This report follows a search among 9 crystals of space group I-4m2. The target is a maximum zone-centre phonon frequency without LO shift of 512.0 cm⁻¹ within 20.0 cm⁻¹, and we calculate each candidate with r2SCAN in VASP. The candidates and their volumes per atom, known from earlier calculations, appear in the table.

| candidate | volume per atom (Å³) |
|---|---|
| NbGaO4 | 12.2 |
| Cd3TeS2 | 28.4 |
| Cd3Se2S | 27.7 |
| Ga3Sb2P | 25.8 |
| Cd2HgTe3 | 35.4 |
| NbInO4 | 14.0 |
| Al3Sb2P | 26.2 |
| Ga2InSb3 | 30.9 |
| In3Sb2P | 31.8 |

Earlier results for crystals of space group I-4m2 show that those with a larger volume per atom mostly have a lower maximum zone-centre phonon frequency without LO shift, and this guides the choice.

First we calculate Cd3Se2S and obtain 258.3 cm⁻¹. We are below the target and move to a smaller volume per atom: NbGaO4, at 12.2 Å³, yields 679.5 cm⁻¹. The last value lies above the target, so the next candidate needs a larger volume per atom. We choose Ga3Sb2P (25.8 Å³), which gives 323.1 cm⁻¹. The last value lies below the target, so the next candidate needs a smaller volume per atom. We choose NbInO4 (14.0 Å³), which gives 663.4 cm⁻¹. The search ends without a match. The results so far and the rule that guides the search place the wanted crystal at a volume per atom between 14.0 Å³ and 25.8 Å³, but none of the untried candidates falls in that range. The closest result is that of NbInO4, at 663.4 cm⁻¹.